At which strain along [0001] under uniaxial stress does the band gap of GaAlAs2 (R3m) come to 0.40 eV, within 0.02 eV? Runs with PBEsol in GPAW were made to find out. Only the settings -4.5, -3, -1.5 and 0 % were available for the runs.

The run at 0 % came first and gave 0.82 eV. After the first run at an extreme setting gave a value that was too high, the search was limited to settings on one side. The result for -1.5 % was 0.72 eV. The right way, but not far enough: a run at -3 %, further along, gave 0.56 eV. The last two runs, joined by a straight line, met the target near -4.5 %. The next run used -4.5 %, as near as was available, and gave 0.39 eV. This was close enough to 0.40 eV, and the search was closed after four runs.